This section follows a search for the biaxial strain in the (001) plane that gives VC (rock salt) a volume per atom of 8.7 Å³, within 0.1 Å³, the volume per atom being calculated with PET-OMat-S in UPET. Runs are possible at no settings other than -2, -1, 0, +1 and +2 %, so the question can be answered only to within the spacing of this set.

We begin at -1 %, where the calculation gives 8.9 Å³. It is known that stretching a crystal usually gives it more volume. With the current value too high, this fixes the side on which the search must continue, and the run with -2 % returned 8.7 Å³. The result falls within the tolerance of the target, and the search is complete after two runs.